A product of resistivity and mean free path of 9.577 ×10⁻¹⁶ Ω m², with a tolerance of 0.090 ×10⁻¹⁶ Ω m², is to be found among 8 crystals of the Cu3Au type that contain silver. Each candidate is calculated separately with PBE in VASP. Values of volume per atom known from earlier calculations are listed below for each candidate:

<table>
<tr><th>candidate</th><th>volume per atom (Å³)</th></tr>
<tr><td>AlAg3</td><td>17.137</td></tr>
<tr><td>Ag3Pt</td><td>17.071</td></tr>
<tr><td>Ag3Ir</td><td>16.760</td></tr>
<tr><td>Ag3Au</td><td>17.794</td></tr>
<tr><td>AgMo3</td><td>15.936</td></tr>
<tr><td>AgIr3</td><td>15.170</td></tr>
<tr><td>Ag3Ge</td><td>17.893</td></tr>
<tr><td>AgAu3</td><td>17.845</td></tr>
</table>

Previous results on crystals of the Cu3Au type that contain silver were used as a guide. For these, a larger volume per atom has mostly been accompanied by a larger product of resistivity and mean free path.

A first calculation for Ag3Pt yields 10.663 ×10⁻¹⁶ Ω m².

The value is too high. A candidate with a smaller volume per atom, AgMo3 at 15.936 Å³, was calculated next and yields 7.574 ×10⁻¹⁶ Ω m².

A linear estimate from the last two results places the target near a volume per atom of 16.672 Å³. The closest remaining candidate is Ag3Ir, at 16.760 Å³, which gives 8.771 ×10⁻¹⁶ Ω m².

The search is concluded without a match. Based on the results so far and the selection rule used, the sought crystal should have a volume per atom between 16.760 Å³ and 17.071 Å³, but none of the untried candidates falls in that range. The closest result, 8.771 ×10⁻¹⁶ Ω m², was obtained for Ag3Ir.